Using PBEsol in VASP, we calculate the mean nearest-neighbour distance of GdZnTl (P6_3/mmc) at several settings of the biaxial strain in the (0001) plane, looking for the one that gives 2.90 Å within 0.01 Å. Runs are available at -0.8, 0, +0.8 and +1.6 % and at no other settings.

We start at −0.8 % and get 2.86 Å. It helps to recall that stretching a crystal usually moves its atoms apart. With the value too low, this points us toward +0.8 %, which gives 2.90 Å. This is within the tolerance of the target, so the search ends here after two runs.